Which of 11 crystals of space group R3m that contain phosphorus has a maximum zone-centre phonon frequency without LO shift of 279.56 cm⁻¹, within 20.00 cm⁻¹? The maximum zone-centre phonon frequency without LO shift is calculated with PET-OMat-S in UPET 0.3.1, one candidate at a time. For each candidate, the bulk modulus is known from earlier calculations:

| candidate | bulk modulus (GPa) |
|---|---|
| Al2Ga2In3P7 | 69 |
| In4As3P | 50 |
| Al2In3P4N | 74 |
| CaHfPN | 112 |
| GaIn4P5 | 60 |
| Ga4InSb4P | 45 |
| In4Sb2PN | 45 |
| Al4PN3 | 140 |
| In4CdP4S | 57 |
| AlGa4P5 | 76 |
| B2PN | 216 |

Among crystals of space group R3m that contain phosphorus, a higher bulk modulus has mostly gone with a higher maximum zone-centre phonon frequency without LO shift in earlier results, and the search uses this as a guide.

For Al4PN3, the first candidate, the maximum zone-centre phonon frequency without LO shift comes out at 728.72 cm⁻¹. Too high. Next is Ga4InSb4P, whose bulk modulus is lower at 45 GPa. Result: 297.12 cm⁻¹. This crystal fits the requirement within the tolerance, which completes the search after two runs.